# Locating the biaxial strain in the (001) plane that yields a desired volume per atom for Na4BrCl3 (Pm-3m)

Using VASP with PBE, we search for the biaxial strain in the (001) plane that brings the volume per atom of Na4BrCl3 (Pm-3m) to 25.9 Å³ within 0.1 Å³. Only the settings 0, +1.5, +3 and +4.5 % are admissible for the calculations.

A first calculation at 0 % returns 24.1 Å³. +1.5 % is chosen next because the value is too low and stretching a crystal usually gives it more volume. This run gives 24.7 Å³.

A linear estimate from the last two points places the target near +4.5 %. We run the closest setting, +4.5 %, and obtain 25.8 Å³. The search is complete after three runs, since this value matches the target within the tolerance.